For BaZnPdAs2 (C2/m), the question is which biaxial strain in the (001) plane gives a volume per atom of 23.015 Å³ within 0.040 Å³. It is answered with PBE calculations, run in GPAW 26.7.0. Runs are possible at 0, +0.8, +1.6 and +2.4 %, and not at any setting in between.

At 0 %, the first run yields 22.746 Å³. It is known that stretching a crystal usually gives it more volume. As the value obtained so far is too low, the search moves to +1.6 %, and the result there is 23.263 Å³. A straight line through the last two runs reaches the target at about +0.83 %. The nearest available setting is +0.8 %, which gives 23.005 Å³. The result lies within the tolerance, and the search stops here.